Which of these 10 crystals that contain magnesium comes to a minimum direct gap of 4.8 eV within 0.1 eV? Candidates are taken one at a time, with WC calculations in Quantum ESPRESSO. These runs used structures relaxed previously with r2SCAN.

For guidance, the known mean atomic mass of each candidate:

```
candidate	structure	mean atomic mass (u)
MgCd2S3	P6_3mc	57.6
Mg4Cd3O7	Imm2	39.0
LaYMgO4	I4mm	45.2
LaMgScO4	I4mm	38.9
Mg2TaN3	C2/m	45.3
MgO	rock salt	20.2
MgZn5O6	C222	37.3
Mg4CdS5	R3m	37.0
MgS	wurtzite	28.2
Mg4ZrSnO8	P2/m	31.1
```

Earlier results for crystals that contain magnesium show that those with a higher mean atomic mass mostly have a smaller minimum direct gap, which guides the choice here.

1. The first candidate is LaMgScO4, and its minimum direct gap comes out as 2.8 eV.
2. Since that is too low, MgO is run next for its lower mean atomic mass (20.2 u). It gives 4.8 eV.

That is the one. Two runs in all.